Target: an ionisation energy of 5.3 eV, within 0.1 eV. Candidates: 11 films that contain nitrogen. Method: HSE06 in VASP 6.6.1, one calculation at a time.

Below is the band gap for each candidate, taken from earlier calculations.

```
candidate,crystal structure,film,band gap (eV)
SrN6(010),Fddd,5.7 Å,5.277
Ba2ZnAsN(010),P2_1/m,8.3 Å,1.343
Ba3ZnN2O(110),P4/mmm,14.4 Å,1.285
ScBN2(11-20),P3m1,9.1 Å,1.766
GaBN2(11-20),P3m1,4.3 Å,2.772
Mg2SbN3(100),Cmc2_1,5.1 Å,2.424
MgCN2(11-20),P6_3/mmc,8.1 Å,4.289
TaZn2N3(100),Cmc2_1,14.6 Å,3.431
CdSiN2(010),Pna2_1,16.7 Å,2.721
ScGaN2(10-10),R-3m,3.6 Å,1.716
Mg3BN3(110),P4/mmm,4.4 Å,2.027
```

Among films that contain nitrogen, earlier results link the two properties. When the band gap is larger, the ionisation energy is mostly higher. The choice follows this.

1. For ScGaN2(10-10), the first candidate, the calculation gives 4.7 eV.
2. Since the result is too low, the next candidate has a larger band gap. This is Mg2SbN3(100), with 2.424 eV. Its result: 5.3 eV.

This crystal matches the target 5.3 eV. The search stops after two runs.